Which of 9 crystals that contain bromine has a band gap of 0.562 eV, within 0.100 eV? Candidates are calculated one at a time with rev-vdW-DF2 in Quantum ESPRESSO 7.5. For each candidate, the formation energy has been calculated before. These values are summarised in the table that follows.

| candidate | structure | formation energy (eV/atom) |
|---|---|---|
| Ca3SnBr8 | P3m1 | -1.99 |
| Ga2PBr | P3m1 | -0.28 |
| GaInSbBr | P3m1 | -0.22 |
| AuBr3 | P2_1/c | -0.36 |
| AlTlBr4 | C2/m | -1.20 |
| Ga2SbBr | P-6m2 | -0.21 |
| Si4Sb3Br3 | P2_1/m | -0.04 |
| Ga2BiBr | R3m | -0.22 |
| PBr3 | P6_3 | -0.59 |

We rely on a trend found in earlier results for crystals that contain bromine. A higher formation energy there mostly comes with a smaller band gap. This trend informs which candidate to try.

The first calculation, for Ga2SbBr, gives 0.000 eV. Since the value is too low, PBr3 is taken next for its lower formation energy of -0.59 eV/atom. The result is 2.821 eV. A straight line through the last two results puts the target at a formation energy of about -0.29 eV/atom. Of the remaining candidates, Ga2PBr comes nearest, with -0.28 eV/atom. It gives 0.000 eV. Drawing a straight line through the last two results gives a formation energy near -0.34 eV/atom. AuBr3, with a formation energy of -0.36 eV/atom, is the nearest candidate left and yields 0.580 eV. The crystal therefore meets the target. No further candidates were examined.